Which strain along [0001] under uniaxial stress brings the minimum direct gap of Si2Ge (P3m1) to 1.167 eV? We accept anything within 0.004 eV. To find out, we run LDA (VWN) in FLEUR. The structures were relaxed beforehand. That was done with PBEsol. Nothing between the listed points is computed. The available settings are -1, 0, +1 and +2 %.

Start with −1 %. The value comes out at 1.006 eV. At the extreme setting used first, the computed value is too low. The remaining settings lie on a single side, and 0 % is taken next. It gives 1.114 eV. Still short of the target, though moving the right way. At +1 % we get 1.156 eV. Right direction, too small a step. We push on to +2 %. The result is 1.166 eV. That is close enough to the target. The search took four runs.